Share of Ge replaced by Si and the mean nearest-neighbour distance of Ge3C2 (Imm2)

At which share of Ge replaced by Si does the mean nearest-neighbour distance of Ge3C2 (Imm2) reach 1.9463 Å, within 0.0040 Å? This is answered by calculations with PBEsol in VASP 6.6.1. Only the settings 0, 16.7, 66.7, 83.3 and 100 % can be computed.

At 83.3 %, the starting point, the result is 1.9398 Å. With the value below the target and no trend yet known, the next run is at 16.7 %. It yields 2.0023 Å. The target is bracketed by the runs at 16.7 % and 83.3 %. At 66.7 %, in between, the result is 1.9490 Å. This agrees with the target of 1.9463 Å to within the tolerance, which ends the search after three runs.

The table below lists all runs described above, in the order in which they were made.

```
share replaced (%),mean nearest-neighbour distance (Å)
83.3,1.9398
16.7,2.0023
66.7,1.9490
```